**Adjustment of strain along [11-20] under uniaxial stress to set the volume per atom of Sc6NiTe2 (P-62m)**

The aim was to find the strain along [11-20] under uniaxial stress at which the volume per atom of Sc6NiTe2 (P-62m) reached 21.679 Å³, within 0.009 Å³. This was answered with PET-OMat-S calculations in UPET 0.3.1. Only the settings -2.4, -1.6, -0.8 and 0 % were available for the runs.

At 0 %, the first run gave 21.800 Å³. With the value so far too high, the search moved to the side indicated by the physics, because stretching a crystal usually gives it more volume. The run at -1.6 % gave 21.677 Å³. The search closed at -1.6 %, where the value of 21.677 Å³ met the target of 21.679 Å³.